## The density of crystals of four elements: a targeted search

This page records a search among 13 crystals of four elements for a density of 3.440 g/cm³ (tolerance 0.300 g/cm³). Each candidate was calculated individually with PBE as implemented in GPAW. The mean atomic mass is available for all candidates and is tabulated here.

| candidate | structure | mean atomic mass (u) |
|---|---|---|
| MgScZr6Si8 | C2 | 52.6 |
| Zr4PdPt3Si4 | Pm | 97.4 |
| Ti2AlPd2P | R3m | 61.1 |
| Ca2CuBiO4 | P4/mmm | 52.1 |
| Sc4GeSnTe8 | C222 | 99.4 |
| SrAgOF | P4/nmm | 57.6 |
| YVCoAg | Amm2 | 76.7 |
| NbMoCN | P3m1 | 53.7 |
| Ca2Li2SbAs | Pmm2 | 48.5 |
| CoPt3Si3Ge | Pm | 100.1 |
| HfSi2GeO8 | I-4m2 | 36.3 |
| NaCaAlAs2 | Pmmm | 48.0 |
| SrZnPdSi2 | I-4m2 | 63.1 |

Among crystals of four elements, a higher mean atomic mass has in earlier results mostly gone together with a higher density, and the search makes use of this. For Sc4GeSnTe8, the first candidate, the calculated density is 5.458 g/cm³. The next candidate is YVCoAg, selected for its lower mean atomic mass of 76.7 u, since the previous value was too high. Its result is 6.550 g/cm³. Against the rule of thumb, YVCoAg takes the result further from the target. This indicates that the mean atomic mass does not account for everything, and the search is continued. As the result exceeds the target, the search moves to a lower mean atomic mass. The next candidate, Ca2Li2SbAs (48.5 u), yields 3.359 g/cm³. This crystal meets the target within the tolerance and is the one sought.